## Selection among films with (100) faces by ionisation energy

Problem: from 14 films with (100) faces, find a crystal with an ionisation energy of 5.88 eV (tolerance 0.20 eV). The ionisation energy is computed with PBE in VASP for one candidate at a time. The crystal structures were relaxed beforehand with LDA. Earlier calculations give the following values of band gap for the candidates.

| candidate | crystal structure | film | band gap (eV) |
|---|---|---|---|
| AlGaO3(100) | C2/m | 11.5 Å | 3.3 |
| Ga2O3(100) | – | 12 Å, Ga at the surface | 2.5 |
| RbGaF4(100) | I-4m2 | 14.8 Å | 4.9 |
| ZnHg4Te5(100) | Imm2 | 9.0 Å | 0.9 |
| RbGaClF3(100) | – | 7 Å, Cl at the surface | 5.2 |
| LiZrSiP(100) | P4/nmm | 3.5 Å | 0.4 |
| ZnO(100) | P4_2/mnm | 8.3 Å | 1.2 |
| Ge(100) | I4/mmm | 10.3 Å, H-capped | 0.7 |
| BaZrGe2(100) | Pmn2_1 | 3.9 Å | 0.2 |
| Li2LuCl5(100) | I4/m | 8.1 Å | 3.7 |
| RbGaBrF3(100) | – | 7 Å, Br at the surface | 4.3 |
| HfTiO4(100) | P-42_1m | 9.3 Å | 3.1 |
| RbGaHF3(100) | – | 7 Å, H at the surface | 6.0 |
| BeGaAgS3(100) | P-1 | 14.6 Å | 0.9 |

For films with (100) faces, earlier results indicate that a larger band gap mostly goes with a higher ionisation energy. The search uses this relation.

We start with Li2LuCl5(100), which gives 7.49 eV. The value is too high. Moving to a smaller band gap, we calculate ZnO(100), whose band gap is 1.2 eV, and obtain 5.43 eV. A candidate with a larger band gap should bring the value up. The next one is Ga2O3(100), whose band gap is 2.5 eV, and it gives 6.95 eV. In all, three runs were made, with 5.88 eV as the aim. The results and the guiding rule narrow the band gap of the wanted crystal to the range from 1.2 eV to 2.5 eV. No candidate still untried lies in this range, so the search closes without a match. The best result was ZnO(100)'s, at 5.43 eV.